The task is to find the biaxial strain in its plane that brings the mean nearest-neighbour distance of WTeSe (single layer) to 2.585 Å within 0.001 Å. To this end, calculations were performed with PBEsol in GPAW 26.7.0. The available settings are limited to -2, -1, 0, +1 and +2 %, and calculations at intermediate values are not possible.

The initial run was made at 0 % and produced 2.591 Å. The value obtained so far is too high. Since stretching a crystal usually moves its atoms apart, the next run was made at −1 %, which gives 2.585 Å. The result is within the tolerance, so no further runs are required.